### Progress on finding a wanted defect formation energy among tantalum vacancies in crystals that contain nitrogen

We calculate the defect formation energy of 14 tantalum vacancies in crystals that contain nitrogen one by one with PBE in VASP until one reaches 2.177 eV within 0.200 eV. The candidates and their outward shifts of the neighbours, known from earlier calculations, appear in the table.

```
candidate,crystal structure,defect,mean outward shift of neighbours (Å)
TaWCN,Pmm2,"Ta vacancy, cell of 31 atoms",0.10
TaN,NiAs type,"Ta vacancy, cell of 35 atoms",0.09
ZrTaCN,P3m1,"Ta vacancy, cell of 35 atoms",0.11
TaNbN2,Pm,"Ta vacancy (site 3 of 3), cell of 23 atoms",0.11
TiTaCN,R3m,"Ta vacancy, cell of 27 atoms",0.05
TaRuN,P4/nmm,"Ta vacancy, cell of 23 atoms",0.07
TaMoN2,P-3m1,"Ta vacancy, cell of 35 atoms",0.02
Ta2Nb2CN3,P3m1,"Ta vacancy (next to 3 C and 3 N), cell of 31 atoms",0.11
TaMo3N4,P-3m1,"Ta vacancy, cell of 31 atoms",0.02
Ti3TaN4,P-3m1,"Ta vacancy, cell of 31 atoms",0.05
TaMoCN,P3m1,"Ta vacancy, cell of 35 atoms",0.08
Ta2N,P-31m,"Ta vacancy, cell of 26 atoms",0.04
Ta6CN2,P-31m,"Ta vacancy, cell of 26 atoms",-0.01
TaMoN,P4/nmm,"Ta vacancy, cell of 23 atoms",0.08
```

Among tantalum vacancies in crystals that contain nitrogen, a larger outward shift of the neighbours mostly goes with a higher defect formation energy, according to earlier results. The search uses this to pick candidates. The first candidate is the Ta vacancy in Ta2Nb2CN3, and its defect formation energy comes out at 3.842 eV. To bring the value down, we take the Ta vacancy in TaMoN, a crystal with a smaller outward shift of the neighbours of 0.08 Å. The result is 2.366 eV. With this result the crystal matches 2.177 eV, and the search stops after two runs.